The question is which of 13 films that contain chromium reaches a maximum atomic spin moment of 3.664 μB, to within 0.070 μB. Each candidate is calculated in turn using PBEsol in Quantum ESPRESSO. The mean nearest-neighbour distance of each candidate is known from earlier calculations and is listed in the table below.

```
candidate,crystal structure,film,mean nearest-neighbour distance (Å)
CrFeNiCu(110),P4mm,6.9 Å,2.371
CrMo3C2N2(11-20),P-3m1,4.2 Å,2.010
ZrCrN2(110),P4/mmm,6.6 Å,2.129
Nb2CrCN2(001),Immm,13.8 Å,2.087
CrRu2Si(110),Heusler,6.2 Å,2.485
CrPdSb2(10-10),–,"7 Å, Sb at the surface",2.672
TiCrO4(100),Cmmm,9.6 Å,1.847
CsCrCl3(100),C2/m,12.4 Å,2.596
CrAu3(111),Cu3Au type,4.7 Å,2.764
Cr2SeO3(100),–,"9 Å, Se at the surface",1.920
HfTiCrN3(110),I4mm,4.3 Å,2.029
Cr3S4(001),C2/m,10.4 Å,2.274
Cr2SbTe(11-20),P-6m2,4.0 Å,2.662
```

The choice was guided by earlier results for films that contain chromium, among which those with a larger mean nearest-neighbour distance mostly also have a larger maximum atomic spin moment.

We start with Cr2SeO3(100), which gives a maximum atomic spin moment of 1.877 μB. Since the value is too low, the next candidate is CsCrCl3(100), with a larger mean nearest-neighbour distance of 2.596 Å. Its result is 3.306 μB. The value lies below the target. The next candidate, CrAu3(111), has a larger mean nearest-neighbour distance of 2.764 Å and gives 3.703 μB. This is within the tolerance, and the search ended after three runs with this crystal.